We seek, among 12 crystals that contain strontium, a crystal whose elastic constant C33 equals 84.92 GPa to within 8.00 GPa, calculating the elastic constant C33 of each candidate in turn with SevenNet 0.13.0 using SevenNet-l3i5. Previous calculations have established the formation energy for each candidate, and the table that follows gathers these results.

| candidate | structure | formation energy (eV/atom) |
|---|---|---|
| Sr2Ti2P2OF2 | I4/mmm | -2.40 |
| Ba2SrZr3O9 | P-3m1 | -3.22 |
| Sr2HfTiO6 | P4mm | -3.25 |
| Sr2Ti2O5 | P4/mmm | -2.91 |
| SrSn2Sb2 | P-3m1 | -0.30 |
| Sr2Cd5Ag5 | P-6m2 | -0.23 |
| SrMg4Ti | P-6m2 | 0.15 |
| Sr2CaTa3O9 | P4/mmm | -2.83 |
| SrBi2O6 | P-31m | -1.37 |
| SrPbF4 | R-3m | -3.21 |
| SrMg2CO | P3m1 | -0.74 |
| Na4SrCS | P-6m2 | 0.04 |

The choice of candidates was guided by earlier results for crystals that contain strontium, in which a higher formation energy is mostly accompanied by a lower elastic constant C33.

The first calculation, for SrBi2O6, returns 72.69 GPa.

Too low a result leads next to Sr2Ti2P2OF2, whose formation energy of -2.40 eV/atom is lower, and the calculation gives 91.55 GPa.

The crystal thus satisfies the requirement, and the search concluded after two runs.